At which pressure does the change in volume per atom of Si5Ge4Sn3C4 (P3m1) come to -4.872 %, within 0.300 %? Calculations with PBEsol, run in GPAW, are used to answer this. The available settings are limited to 2.5, 5, 7.5 and 10 GPa.

The search begins at 7.5 GPa, which gives -6.753 %. This is too low. With one run, the direction is not yet known, so a second run is made at 5 GPa, giving -4.833 %. The target of -4.872 % is met within the tolerance. The search is complete after two runs. Interpolation between runs puts exactly -4.872 % at about 5.05 GPa.